# Finding the thickness of a hydrogen-capped film with (100) faces that gives SiGe (Pmma) a chosen band gap

The question is which thickness of a hydrogen-capped film with (100) faces brings the band gap of SiGe (Pmma) to 2.860 eV, within 0.060 eV. Calculations with HSEsol in VASP answer it. Structure relaxation used a different method: PBEsol. Runs are possible only at 3.9, 5.9, 7.9 and 9.8 Å.

Starting at 5.9 Å yields 2.158 eV. Too low. A probe at 7.9 Å is needed to find the direction. It yields 1.847 eV.

Wrong direction. The next setting, 3.9 Å, lies on the other side. It yields 2.856 eV. This meets the target of 2.860 eV within the tolerance. The search stops after three runs.